Here I determine, with PW91 calculations in Quantum ESPRESSO, the strain along [001] under uniaxial stress at which ZrHfO4 (P-4m2) has a band gap of 4.19 eV within 0.02 eV. Only the settings -3, -2, -1 and 0 % can be calculated here.

Starting at 0 %, I get 4.28 eV. At the extreme setting used first, the computed value is too high. The remaining settings lie on a single side, and -2 % is taken next. It gives 4.10 eV. Drawing a straight line through the last two results, I expect the target at about -1.0 %. At -1 %, the nearest setting, I get 4.20 eV. That is close enough to the target of 4.19 eV, and the search ends here.